### Target band gap: a search among crystals that contain silicon

This workflow searches 15 crystals that contain silicon for a band gap of 2.34 eV, accepting results within 0.20 eV. Each candidate is calculated in turn with HSE06 in the unnamed code.

Values of mean nearest-neighbour distance from earlier calculations are available for all candidates:

| candidate | structure | mean nearest-neighbour distance (Å) |
|---|---|---|
| Lu2CdSiO6 | R-3 | 1.924 |
| V6SiSn | Pm-3 | 2.349 |
| ScSiO | R-3m | 2.185 |
| Si3P4 | P6_3/m | 2.230 |
| Pt2Si | I4/mmm | 2.465 |
| SiC | R3m | 1.882 |
| Mg2Si | antifluorite | 2.744 |
| ZrSiO4 | I4_1/amd | 1.707 |
| W6Si2Ge | P-62m | 2.564 |
| Ag2SiTe3 | Cmc2_1 | 2.593 |
| MnCuAgSiTe4 | I-4 | 2.605 |
| W2Si3Ge | Amm2 | 2.596 |
| Zr2AlSi2 | Immm | 2.574 |
| SiGe2SnC4 | I2_12_12_1 | 1.959 |
| TaSi2 | Fddd | 2.526 |

In earlier results for crystals that contain silicon, crystals whose mean nearest-neighbour distance is larger mostly have a band gap that is smaller. This trend steers the search.

First, MnCuAgSiTe4 is calculated, giving 1.31 eV. As the value falls short of the target, a crystal with a smaller mean nearest-neighbour distance is chosen next. This is V6SiSn, at 2.349 Å, and the result is 0.00 eV. Against the rule of thumb, V6SiSn takes the value further from the target. Clearly the mean nearest-neighbour distance is not all that matters, and the search goes on. Since the value is too low, SiGe2SnC4 is tried next because of its smaller mean nearest-neighbour distance of 1.959 Å. Its result is 2.22 eV. This crystal meets the target of 2.34 eV, which concludes the search after three runs.